For Bi2Se3 (R-3m), I searched for the biaxial strain in the (0001) plane that gives a minimum direct gap of 0.957 eV within 0.008 eV, using calculations with PBE0 in PySCF. The atomic positions and cell shapes come from a relaxation that I had done before with PBE+D3(BJ). The settings available to me were 0, +1, +2 and +3 %, and no others.

I started at 0 % and got 1.071 eV.

Since I had started at one end of the range and the result was too high, I could only move in one direction. I chose +1 % next, and it gave 1.013 eV.

A linear estimate from the last two runs put the target at about +2.0 %. I could not use that value exactly, so I ran +2 % instead and obtained 0.956 eV.

Because this result is within the tolerance of the target, I did not need any further runs.